**The formation energy of crystals that contain zirconium: a search for a target value**

The task is to find, among 15 crystals that contain zirconium, one whose formation energy equals -3.07 eV/atom within 0.10 eV/atom. Calculations with MACE-MPA-0 in MACE 0.3.16 are done one candidate at a time.

Each candidate's mean nearest-neighbour distance is available from earlier calculations. These values appear in the table that follows.

| candidate | mean nearest-neighbour distance (Å) |
|---|---|
| ZrHfTi2Se8 (Pm) | 2.6475 |
| MgSc2ZrO6 (P2_1/c) | 2.0633 |
| ZrTa7Si8 (Pmmm) | 2.5901 |
| BaZrSeO2 (P4/mmm) | 2.4560 |
| ZrHf3N2 (Amm2) | 2.2391 |
| ZrO2 (P2_1/c) | 2.1102 |
| Mg14ZrSn (Amm2) | 3.0831 |
| ZrTaNb4N6 (P3m1) | 2.2346 |
| Zr6CN5 (Cmmm) | 2.2976 |
| BaSrZrHfO6 (P4_2/mmc) | 2.2656 |
| Zr2HfGeO8 (Amm2) | 1.9745 |
| Zr2CuOs (P4/mmm) | 2.8379 |
| ZrHfCuP (P2_1/m) | 2.5168 |
| Ba2CaZr3O9 (Cmmm) | 2.2735 |
| ZrTi2NbSi8 (Amm2) | 2.5207 |

For crystals that contain zirconium, earlier results indicate that the mean nearest-neighbour distance and the formation energy tend to rise together. This informs which candidate to try. The starting candidate is ZrTaNb4N6. The value obtained is -1.13 eV/atom. This is too high. The next candidate should have a smaller mean nearest-neighbour distance. We take Zr2HfGeO8, with a mean nearest-neighbour distance of 1.9745 Å. It gives -3.01 eV/atom. With this result the target is met. The search ends here.